For NiPtSiGe (Pm), we search for the biaxial strain in the (001) plane that gives a mean nearest-neighbour distance of 2.354 Å within 0.001 Å. The runs use PET-MAD-S 1.6 in UPET. Calculations are available only at -2.4, -1.2, 0, +1.2 and +2.4 %.

The first run, at +1.2 %, gives 2.364 Å. Because stretching a crystal usually moves its atoms apart, a result that is too high points to -1.2 %. That setting gives 2.358 Å.

The last two runs suggest, by a straight line, about -2.8 %. The closest setting we can use is -2.4 %. It yields 2.354 Å. The target is reached within the tolerance. In total, three runs were made.